Which pressure yields a Young's modulus of 127.3 GPa (within 2.0 GPa) for La2O3 (P-3m1)? We answer with PBEsol calculations in Quantum ESPRESSO 7.5. Only 0, 2, 4, 6 and 8 GPa are available as settings for the runs.

We start at 0 GPa and obtain 117.7 GPa. We start at the end of the available settings, and the value comes out too low. The remaining settings all lie on one side, so we take 4 GPa next and find 134.8 GPa. The last two runs, joined by a straight line, reach the target near 2.2 GPa. The run at 2 GPa, the nearest setting, returns 126.8 GPa. With this run the target 127.3 GPa is met within the tolerance. The search is complete after three runs.